The biaxial strain in the (001) plane is sought at which Ti3SiO8 (C2/m) has a minimum direct gap of 3.15 eV, within 0.02 eV, using calculations with HSEsol in VASP. All structures used here had previously been relaxed with PBEsol. Calculations are available only at -2, -1, 0, +1 and +2 %.

The initial run at -1 % yields 3.03 eV.

The value falls short of the target, and the way to go is not yet known. A run at +1 % gives 2.86 eV.

A straight line through the last two runs reaches the target at about -2.4 %. The nearest available setting, -2 %, gives 3.15 eV.

The search thus ends after three runs, the target of 3.15 eV being met within the tolerance.